Search over biaxial strain in the (10-10) plane for a set mean nearest-neighbour distance in La2Se2S (P-6m2)

The target is a mean nearest-neighbour distance of 2.9156 Å for La2Se2S (P-6m2), with a tolerance of 0.0010 Å. The setting varied is biaxial strain in the (10-10) plane. Each run is a PBE calculation in VASP. Only -1.5, -1, -0.5 and 0 % can be used as settings.

At 0 %, the first result is 2.9233 Å. So far the result is too high. Since stretching a crystal usually moves its atoms apart, the search moves to −1 %. The value there is 2.9079 Å. The next setting comes from a straight line through the last two runs, which gives about −0.50 %. The nearest available choice is −0.5 %. The run there gives 2.9157 Å. The search ends here, after three runs. The result is within the tolerance.